The task is to find, among 15 crystals that contain lead, a crystal with a band gap of 0.86 eV, give or take 0.10 eV. Calculations with HSE06, carried out in VASP, are made for one candidate after another. The structures used here were not relaxed with the same method but had been relaxed beforehand with r2SCAN+rVV10. We already have the mean atomic mass for all candidates, and it is listed below.

| candidate | mean atomic mass (u) |
|---|---|
| GePb5O8 (P-1) | 88.33 |
| Pb4P2Te2S5 (R-3m) | 100.48 |
| LaPbPI2 (P-6m2) | 126.18 |
| SnPb3O6 (R3) | 83.63 |
| SnPbO2 (Pbcm) | 89.48 |
| PbO (P6_3mc) | 111.60 |
| PbTe (P6_3mc) | 167.40 |
| PbO (zinc blende) | 111.60 |
| CdPbS2 (P-6m2) | 95.93 |
| ZnCdPb2O4 (P4mm) | 82.02 |
| SnPbBr2O2 (P4mm) | 86.29 |
| ZnPbO2 (P4mm) | 76.14 |
| PbS (P6_3mc) | 119.63 |
| SiPb5O8 (P-1) | 85.15 |
| PbSe (P6_3mc) | 143.09 |

Among crystals that contain lead, a higher mean atomic mass has mostly gone together with a smaller band gap in earlier results, and the search uses this to decide which candidate to try. For the first candidate, LaPbPI2, the band gap is found to be 0.51 eV. Because the last value is too low, the next candidate should have a lower mean atomic mass. PbS, at 119.63 u, is chosen and yields 0.87 eV. Because this result meets the target of 0.86 eV within the tolerance, this crystal is the one the search was after.